Using PBE in CP2K, I looked for the strain along [11-20] under uniaxial stress at which the volume per atom of TaB2 (P6/mmm) equals 8.972 Å³ to within 0.008 Å³. The settings available to me were limited to -3.6, -2.4, -1.2 and 0 %.

I began with 0 %, which gives 9.141 Å³.

So far the value was too high. It is well established that stretching a crystal usually gives it more volume, so the next setting to try was -2.4 %, and it gave 9.031 Å³.

By a straight line through the last two points, the target should lie around -3.7 %. At -3.6 %, the nearest setting, the result is 8.975 Å³.

This falls within the tolerance, and I stopped there.